## Setting the band gap of CdS (zinc blende) by varying the share of S replaced by Se

The aim of this part is to find the share of S replaced by Se at which the band gap of CdS (zinc blende) reaches 0.49 eV, to within 0.02 eV, using PBEsol calculations in Quantum ESPRESSO 7.5. Only the settings 0, 25, 50, 75 and 100 % were available for the runs.

I started with a run at 75 %, which gives 0.55 eV.

The result is above the target, but with only one run it is not clear in which direction to change the setting, so I ran a second calculation at 25 %, giving 0.81 eV.

Since the last change moved the value away from the target, I went to the other side instead, to 100 %, where the result is 0.44 eV.

Neither 75 % nor 100 % meets the tolerance, although the target of 0.49 eV lies between their results and the two settings are neighbours. The closest result is 0.44 eV, from 100 %. Drawing a straight line between both results gives about 89 % for the target.